A search over the biaxial strain in the (001) plane for a target mean nearest-neighbour distance of Na3AgS2 (Ibam)

For Na3AgS2 (Ibam), the mean nearest-neighbour distance depends on the biaxial strain in the (001) plane. The aim is a mean nearest-neighbour distance of 2.5615 Å, within 0.0007 Å. We calculate it with PBEsol in VASP. Runs are possible at -0.5, 0, +0.5 and +1 %, and at no other setting.

A first calculation at 0 % yields 2.5561 Å. The current value is too low. We recall that stretching a crystal usually moves its atoms apart. This points to +1 % as the next setting, and the calculation gives 2.5631 Å. The results at 0 % and +1 % bracket the target. We choose +0.5 %, which lies between them. The value is 2.5596 Å. No available setting meets the target. The results for +0.5 % and +1 % enclose 2.5615 Å, yet both fall outside the tolerance. Of these, +1 % comes nearest, with 2.5631 Å. Linear interpolation places the target at about +0.77 %.